Here we ask which of 12 crystals that contain arsenic comes within 0.50 Å³ of a volume per atom of 18.11 Å³. Calculations with r2SCAN in VASP 6.6.1 are run for one candidate after another. For every candidate, the mean atomic mass is known in advance and listed below.

```
candidate         mean atomic mass (u)
As2Se (P6/mmm)                   76.27
In4SbAs3 (P3m1)                 100.73
Ga4AsP3 (P3m1)                   55.84
GaAl3As4 (Pmm2)                  56.29
La3ScAs4 (Pm-3m)                 95.17
B2As3 (P-3m1)                    49.28
Ga2SbAs (R3m)                    84.03
Ga4Sb3As (P-43m)                 89.89
CsAs (CsCl type)                103.92
TaAs (I4_1md)                   127.94
MnAs (NiAs type)                 64.93
RuAs2 (Pnnm)                     83.64
```

When choosing among crystals that contain arsenic, it helps that a higher mean atomic mass has mostly gone with a larger volume per atom in earlier results for such crystals. We let this guide the search.

1. First up is CsAs. Its volume per atom is 39.05 Å³.
2. The value lies above the target, so we turn to B2As3, whose mean atomic mass of 49.28 u is lower. It comes out at 15.14 Å³.
3. From a straight line through the previous two results, the target should sit at a mean atomic mass near 56.07 u. The best match left is GaAl3As4, whose mean atomic mass is 56.29 u, and it gives 22.86 Å³.
4. Joining the last two results with a straight line points to a mean atomic mass of about 51.98 u. Among the remaining crystals, Ga4AsP3 is closest with 55.84 u. It yields 20.85 Å³.

So the search ends without a match. Going by the results so far and the rule that guided the search, the crystal we want should have a mean atomic mass between 49.28 u and 55.84 u, but none of the untried candidates falls in that range. The closest result was that of Ga4AsP3, at 20.85 Å³.